# Setting the in-plane stress of LaLuTaNbO8 (P2) by varying the biaxial strain in the (010) plane

Our question concerns LaLuTaNbO8 (P2): which biaxial strain in the (010) plane yields an in-plane stress of -4.0 GPa within 0.6 GPa? We proceed by running MACE-MPA-0 calculations in MACE. Since calculations could be done at -2, -1, +1 and +2 % only, the question must be answered among these values.

At -2 %, the starting point, the result is -5.8 GPa. The value so far is too low. Since more stretching needs more tensile stress, the next setting to try is +1 %, which gives 2.7 GPa. Fitting a straight line to the last two runs puts the target at about -1.4 %. We take -1 %, as close as we can get, and find -2.9 GPa. The results for the adjacent settings -2 % and -1 % straddle -4.0 GPa, and neither is close enough. Of the two, -1 % is nearer, giving -2.9 GPa. Drawing a straight line between the two results, one would expect to reach the target at about -1.4 %.